Finding the pressure at which TaNbN2 (Cm) reaches a chosen lattice parameter a

In this exercise we ask at which pressure the lattice parameter a of TaNbN2 (Cm) reaches 13.24 Å, within 0.01 Å. We answer the question with r2SCAN calculations in VASP 6.6.1. The calculations in this exercise can only be run at the following settings: 0, 3, 6 and 12 GPa.

The first calculation, at 0 GPa, yields 13.27 Å.
Our current result is too high, and we know that pressure usually shortens the lattice parameters. This tells us which side of the range to search, and the next run, with 6 GPa, gives 13.21 Å.
The linear estimate based on the last two runs is about 3.0 GPa. Since 3 GPa is the nearest setting we have, we run there and find 13.24 Å.
Since the value now falls within the tolerance, no further runs are needed, and the search finishes after three runs.